Setting the lattice parameter c of Ti2N (rutile) by variation of share of Ti replaced by V

Task: find the share of Ti replaced by V at which Ti2N (rutile) has a lattice parameter c of 3.001 Å (tolerance 0.002 Å). Calculations are run with r2SCAN in the unnamed plane-wave code. Only the settings 0, 6.25, 12.5 and 25 % are available for calculation.

A first run at 6.25 % gives 3.013 Å. Too high, but one run does not show which way to go. At 12.5 %, 3.002 Å is obtained. The result lies within the tolerance of the target, so the search was ended after two runs.